# Finding the strain along [0001] under uniaxial stress that gives Ti4GaBiC2 (P-6m2) the wanted mean nearest-neighbour distance

At which strain along [0001] under uniaxial stress does the mean nearest-neighbour distance of Ti4GaBiC2 (P-6m2) reach 2.3455 Å, within 0.0006 Å? We answer this with PET-OMat-S calculations in UPET 0.3.1. We pick the answer from -0.75, 0, +0.75 and +1.5 %, because those are the only settings we can run.

At 0 %, the first calculation yields 2.3437 Å. The current value is too low. Physics tells us that stretching a crystal usually moves its atoms apart. On that basis we pick +0.75 % next and get 2.3468 Å. No setting reaches 2.3455 Å within the tolerance. The target lies between the results for 0 % and +0.75 %, but neither comes close enough. The closest is +0.75 %, with 2.3468 Å. A straight line between the two results reaches 2.3455 Å at about +0.44 %.